### Biaxial strain in the (010) plane required for a specified density in ZrPtGe2 (Pmn2_1)

At which biaxial strain in the (010) plane does the density of ZrPtGe2 (Pmn2_1) come to 9.77 g/cm³, within 0.01 g/cm³? Calculations with PET-MAD-S 1.6 in UPET 0.3.1 answer this. Runs are available only at the following settings: 0, +1.2, +2.4 and +3.6 %.

Starting at 0 %, the calculation gives 9.95 g/cm³.

Stretching a crystal usually lowers its density. With the value too high, this points to +2.4 % as the next setting. Result: 9.77 g/cm³. This is within tolerance of the target, and the search ends.